Using VASP with PBE, the mean nearest-neighbour distance is calculated for one of 9 crystals that contain tin after another, until one comes within 0.03 Å of 3.15 Å.

Below is the mean atomic mass of each candidate, known beforehand.

| candidate | mean atomic mass (u) |
|---|---|
| In2Sn (antifluorite) | 116.12 |
| La2SnPbO6 (R-3) | 69.97 |
| Cu2AgPd3Sn2 (Pm) | 98.96 |
| CuSn (P4/mmm) | 91.13 |
| SiGe2Sn (Pmm2) | 73.01 |
| Mn3SnC (P-4m2) | 59.11 |
| PdPtSn8 (C222) | 125.12 |
| Sn2SeS (P4/mmm) | 87.11 |
| CoAgSnSb (Pmn2_1) | 101.82 |

For crystals that contain tin, earlier results point to a simple pattern: the mean atomic mass and the mean nearest-neighbour distance tend to rise together. A higher mean atomic mass mostly means a larger mean nearest-neighbour distance, and the choice follows from that. The first candidate is SiGe2Sn, and its mean nearest-neighbour distance comes out as 2.52 Å. Too low. Moving to a higher mean atomic mass, the next choice is In2Sn (116.12 u), which yields 3.15 Å. This crystal is within the tolerance, and the search is complete.